## Target surface energy: a search across films that contain strontium

The aim of this search is a surface energy of 0.99 J/m² within 0.03 J/m² among 9 films that contain strontium. The surface energy of each candidate was calculated individually with PET-OMAD-S+D3(BJ) in UPET.

Earlier calculations provide the mean nearest-neighbour distance for each candidate, as listed in the following table.

```
candidate        crystal structure    film  mean nearest-neighbour distance (Å)
SrSnS3(010)                   Pnma   5.8 Å                                2.515
Sr2MgWO6(100)                 I4/m  11.1 Å                                1.997
SrSnO3(001)                   Pnma   5.8 Å                                2.068
SrCaTi2O6(100)               I-42m   8.1 Å                                1.973
SrNiO3(10-10)               P6_3mc   4.6 Å                                1.982
SrIn2P2(11-20)            P6_3/mmc   4.1 Å                                2.579
Sr2Ca2SiGe(100)             Pmn2_1   7.4 Å                                2.927
Sr2MgB2S6(100)                C2/m  14.5 Å                                2.078
Sr2HfTiO6(100)                I4/m  11.2 Å                                2.031
```

Among films that contain strontium, a larger mean nearest-neighbour distance has mostly gone with a lower surface energy in earlier results, and I chose candidates accordingly.

1. For the first candidate, SrCaTi2O6(100), the calculation gives 1.55 J/m².
2. The value is above the target. Moving to a larger mean nearest-neighbour distance, I calculated SrSnS3(010), whose mean nearest-neighbour distance is 2.515 Å, and found 0.88 J/m².
3. To raise the result, I turned to Sr2MgB2S6(100), which has a smaller mean nearest-neighbour distance of 2.078 Å. Its result is 0.76 J/m².
4. The result of Sr2MgB2S6(100) departs from the expected trend and moves away from the target, so more than the mean nearest-neighbour distance is involved. The search went on. Since the result falls short of the target, the next candidate has a smaller mean nearest-neighbour distance. I took SrNiO3(10-10) (1.982 Å) and obtained 0.98 J/m².

That is within the tolerance of the target, and I stopped the search at this crystal.